Target: a lattice parameter a of 3.3745 Å for W2Te2SeS (P3m1), within 0.0010 Å. The pressure is varied in rev-vdW-DF2 runs with Quantum ESPRESSO 7.5. Runs are possible only at 0, 0.5, 1 and 2 GPa.

The search starts at 0 GPa, which gives 3.3872 Å. Because pressure usually shortens the lattice parameters, a value that is too high points to 1 GPa as the next setting. It gives 3.3745 Å. This is within tolerance of the target, so the search ends.